Which biaxial strain in the (001) plane puts the density of RbZn4As3 (P4/mmm) at 5.04 g/cm³, allowing 0.01 g/cm³ either way? Runs with PBE in the unnamed plane-wave code provide the answer. The calculations could be run only at -1.5, -0.75, 0, +0.75 and +1.5 %.

The search begins at +1.5 %, which gives 5.00 g/cm³.
The value stands too low at this point. Because stretching a crystal usually lowers its density, the right move is clear. The search goes to +0.75 %. There it finds 5.04 g/cm³.
This result is close enough to the target of 5.04 g/cm³. The search is over after two runs.